The task is to find the pressure at which MnPtSn (half-Heusler) has a mean nearest-neighbour distance of 2.631 Å, to within 0.004 Å, using calculations with PBEsol in the unnamed code. The set of possible settings is fixed: runs can be made at 0, 3, 6 and 12 GPa, but not at any other value.

Our first run is at 0 GPa, and it comes out at 2.650 Å. Our current result is too high, and we know that pressure usually brings the atoms closer together. This tells us which side of the range to search, and the next run, with 3 GPa, gives 2.628 Å.

The result is within the accepted tolerance, so we can stop. Interpolated between the runs, the setting for exactly 2.631 Å comes out at around 2.59 GPa.